Screening crystals that contain gallium for a chosen minimum direct gap

We search 10 crystals that contain gallium for one with a minimum direct gap of 3.9 eV, within 0.1 eV. Each candidate is calculated separately with GLLB-SC in GPAW 26.7.0. Before the calculations, the structures were relaxed with PBEsol. The mean atomic mass of each candidate is already known:

| candidate | structure | mean atomic mass (u) |
|---|---|---|
| SrGa2As2 | P2_1/c | 75 |
| ScAlGa2N4 | P-42m | 33 |
| Al2Ga2SbAsP2 | Cm | 57 |
| Ga5InAs6 | Cm | 76 |
| Ga3AlN4 | Cm | 37 |
| GaAl3N4 | I-42m | 26 |
| GaInO3 | R3c | 47 |
| AlGa2InS6 | Cm | 47 |
| AlGa2N3 | I-4m2 | 35 |
| GaCuI4 | I-4 | 107 |

We use a trend from earlier results for crystals that contain gallium: where the mean atomic mass is higher, the minimum direct gap is mostly smaller.

1. The search begins with GaCuI4. The result is 3.2 eV.
2. The value is below the target. We move to a lower mean atomic mass and try Ga5InAs6 (76 u), which gives 0.6 eV.
3. For Ga5InAs6, the value moved away from the target. The mean atomic mass does not explain everything, so we keep searching. Since the result is too low, the next candidate has a lower mean atomic mass: GaAl3N4, at 26 u, giving 5.5 eV.
4. Since the result is too high, the next candidate has a higher mean atomic mass: Al2Ga2SbAsP2, at 57 u, giving 1.2 eV.
5. A straight line through the last two results puts the target at a mean atomic mass of about 38 u. Of the remaining crystals, Ga3AlN4 comes nearest (37 u). It gives 3.9 eV.

The result meets the target of 3.9 eV, so this is our crystal.